# Searching crystals of space group C2/m for a target band gap

I ask which of 14 crystals of space group C2/m has a band gap of 1.3 eV, within 0.2 eV, and calculate the band gap one candidate at a time with LDA in GPAW. Before these calculations, I relaxed the crystal structures with a different method, PBEsol.

The following table lists the mean atomic mass of all candidates, which is known beforehand.

<table>
<tr><th>candidate</th><th>mean atomic mass (u)</th></tr>
<tr><td>Zr2NbWC4</td><td>63.4</td></tr>
<tr><td>NbCuO3</td><td>40.9</td></tr>
<tr><td>Al6Ni5Pd</td><td>46.8</td></tr>
<tr><td>Na2CaSnO4</td><td>33.6</td></tr>
<tr><td>CoNi2Sn2S2</td><td>68.3</td></tr>
<tr><td>Pb6Te2SeS3</td><td>139.5</td></tr>
<tr><td>Al4Ni3</td><td>40.6</td></tr>
<tr><td>LiGaSiO4</td><td>24.1</td></tr>
<tr><td>Ba3Nb4Pb3S16</td><td>73.8</td></tr>
<tr><td>LaAgW2O8</td><td>61.9</td></tr>
<tr><td>YScO3</td><td>36.4</td></tr>
<tr><td>MgSiO3</td><td>20.1</td></tr>
<tr><td>Lu2Si2O7</td><td>47.1</td></tr>
<tr><td>AlGaSbAs</td><td>73.3</td></tr>
</table>

Earlier results for crystals of space group C2/m show that those with a higher mean atomic mass mostly have a smaller band gap. I use this trend to guide the choice of the next candidate. A first calculation for YScO3 yields 3.8 eV. The result exceeds the target. I therefore choose Ba3Nb4Pb3S16, whose mean atomic mass is higher at 73.8 u, and obtain 1.4 eV. This crystal matches the target of 1.3 eV within the tolerance, so it is the one I was looking for. The search took two runs.